# Tuning the maximum zone-centre phonon frequency without LO shift of ScInN2 (R-3m) through the biaxial strain in the (10-10) plane

Our question concerns ScInN2 (R-3m): what biaxial strain in the (10-10) plane brings its maximum zone-centre phonon frequency without LO shift to 579 cm⁻¹, give or take 1 cm⁻¹? To find out, we run PET-OMAD-S+D3(BJ) calculations in UPET. Keep in mind that runs are available only at 0, +1, +2 and +3 %, so the answer has to be one of these values.

Our first run is at 0 %, and it comes out at 591 cm⁻¹. Since the first run already sat at an end of the range and came out too high, the search can only move the other way. +1 % gives 579 cm⁻¹. That is close enough to the target of 579 cm⁻¹, and the search stops after two runs.